Aim of this experiment: find the biaxial strain in the (110) plane that brings the density of LiAlSi (half-Heusler) to 1.942 g/cm³ (tolerance 0.005 g/cm³). Method: MACE-MPA-0, as implemented in MACE 0.3.16. For this question, only the settings -2, -1, 0, +1 and +2 % are open to us in the runs.

The first run, at 0 %, gives 1.993 g/cm³.

Known from physics: stretching a crystal usually lowers its density. With the current value too high, the search moves to +2 % and obtains 1.940 g/cm³.

That is close enough to the target, and no further run is needed.